At which biaxial strain in the (010) plane does the density of SnSiO4 (Cmmm) reach 5.75 g/cm³, within 0.01 g/cm³? I ran rigid-ion Morse calculations in LAMMPS to find out. For this check, the available settings are -1, -0.5, 0, +0.5 and +1 %, so the answer has to come from one of those.

The first calculation, at 0 %, gives 5.79 g/cm³. Stretching a crystal usually lowers its density. Given that the value is too high, +1 % is the sensible next setting, and it gives 5.69 g/cm³. A linear estimate gives about +0.40 %. The closest available setting is +0.5 %, with 5.74 g/cm³. That is within the tolerance, so the search stops here.

All runs described above are collected in the table below, in run order.

```
strain (%)  density (g/cm³)
0                      5.79
1                      5.69
0.5                    5.74
```